The workflow calculates the work function of 10 films with (110) faces that contain silver, one at a time. It stops when a result lies within 0.040 eV of 4.699 eV. The calculations use r2SCAN in VASP. Earlier calculations give the mean nearest-neighbour distance for every candidate. They are listed below.

```
candidate      crystal structure                     film  mean nearest-neighbour distance (Å)
Al3Cu2Ag(110)               P2/m                    7.1 Å                                 2.46
ScAg(110)              CsCl type                   12.0 Å                                 2.89
Ag5Au4(110)               I4/mmm                   18.3 Å                                 2.88
Cu2AgPt(110)                Pmm2                    8.8 Å                                 2.59
TiCu2AgW(110)               I4mm                    5.7 Å                                 2.61
CdAg(110)              CsCl type                   11.7 Å                                 2.89
LiAg(110)                      –  10 Å, Ag at the surface                                 2.60
YAg(110)               CsCl type                   12.7 Å                                 3.06
ZrAg(110)                 P4/nmm                    7.3 Å                                 2.87
NiCu2Ag(110)                P4mm                    5.7 Å                                 2.45
```

In earlier results for films with (110) faces that contain silver, the mean nearest-neighbour distance and the work function mostly move in opposite directions. Candidates with a larger mean nearest-neighbour distance are therefore expected to have a smaller work function. This guides the choice.

1. The first candidate is ZrAg(110). Its work function comes out as 4.101 eV.
2. The value is too low. LiAg(110) is calculated next, because its mean nearest-neighbour distance of 2.60 Å is smaller. The result is 3.771 eV.
3. LiAg(110) breaks the expected tendency. Its result is further from the target than before. The mean nearest-neighbour distance is therefore not the only factor. Since the value is too low, the next crystal needs a smaller mean nearest-neighbour distance. NiCu2Ag(110) has a mean nearest-neighbour distance of 2.45 Å. Its calculated value is 4.699 eV.

Its result matches the target of 4.699 eV within the tolerance. This crystal is the one sought.